**Finding a crystal with a given maximum zone-centre phonon frequency without LO shift among crystals of two elements**

Among 12 crystals of two elements, we look for a maximum zone-centre phonon frequency without LO shift of 491.1 cm⁻¹ within 20.0 cm⁻¹. Candidates are run one after another with r2SCAN in GPAW.

For each candidate, the volume per atom from earlier calculations is as follows.

| candidate | structure | volume per atom (Å³) |
|---|---|---|
| ZrB2 | P6/mmm | 10.262 |
| HfN | rock salt | 11.620 |
| Zn2Si | antifluorite | 16.566 |
| Li3Ag | Fm-3m | 16.858 |
| Mg2Sn | antifluorite | 25.711 |
| YSb | rock salt | 29.860 |
| CdSe | wurtzite | 28.756 |
| ZnAu | CsCl type | 15.761 |
| TiSi | Cmmm | 14.440 |
| Si3Sn | Pmn2_1 | 23.396 |
| LaB6 | Pm-3m | 10.229 |
| YIr2 | cubic Laves | 17.842 |

Earlier results for crystals of two elements show that those with a larger volume per atom mostly have a lower maximum zone-centre phonon frequency without LO shift. This guides the choice of candidates.

For ZnAu, the first candidate, the result is 136.6 cm⁻¹. Below target, so we choose a smaller volume per atom. ZrB2 (10.262 Å³) gives 778.6 cm⁻¹. A linear estimate based on the last two results gives a volume per atom of about 12.725 Å³. Of the remaining crystals, HfN is closest at 11.620 Å³, and its result is 496.2 cm⁻¹. That matches the target of 491.1 cm⁻¹, and the search among crystals stops here.